Which of 12 crystals of three elements has a minimum direct gap of 4.66 eV, within 0.10 eV? Candidates were calculated one at a time using PBE0 in VASP. The crystal structures had been relaxed with PBEsol beforehand.

The mean atomic mass was known for each candidate in advance:

```
candidate                  mean atomic mass (u)
ZrTiS4 (P-4m2)                            44.56
AgNbO3 (cubic perovskite)                 49.75
Al2InN3 (P3m1)                            35.13
ScTaO4 (I-4m2)                            48.32
CaAuAs (P6_3/mmc)                        103.99
HfSiC2 (R3m)                              57.65
Li6MgCl8 (Fm-3m)                          23.30
Na3AgO3 (P4_2/mnm)                        32.12
InCuO2 (P6_3/mmc)                         52.59
GaInP2 (P-4m2)                            61.62
Al4As3P (Pc)                              45.46
Li3PS4 (Pmn2_1)                           22.50
```

Earlier results for crystals of three elements showed that those with a higher mean atomic mass mostly had a smaller minimum direct gap. This trend was used to choose the next candidate.

A first calculation for CaAuAs returned 0.49 eV. Too low. The next candidate, HfSiC2, had a lower mean atomic mass (57.65 u) and gave 2.77 eV. Since the value fell short of the target, Al2InN3 was chosen for its lower mean atomic mass of 35.13 u. The result was 3.02 eV. To bring the value up, a lower mean atomic mass was needed. Li3PS4, at 22.50 u, was calculated and returned 4.66 eV. The requirement was met, and no further crystals were examined.